**Finding the pressure that sets the maximum atomic spin moment of MnTe (NiAs type)**

We seek the pressure that brings the maximum atomic spin moment of MnTe (NiAs type) to 4.096 μB. The tolerance is 0.004 μB. Calculations use SCAN in VASP 6.6.1. The crystal structures were relaxed with PBEsol beforehand. Calculations are available only at 0, 0.5, 1 and 2 GPa.

At 0 GPa, the result is 4.114 μB.

The search began at an end of the available settings. That result exceeds the target. The next candidate is 0.5 GPa, on the only side left. It yields 4.094 μB.

It matches the target of 4.096 μB within the tolerance. No further runs are needed.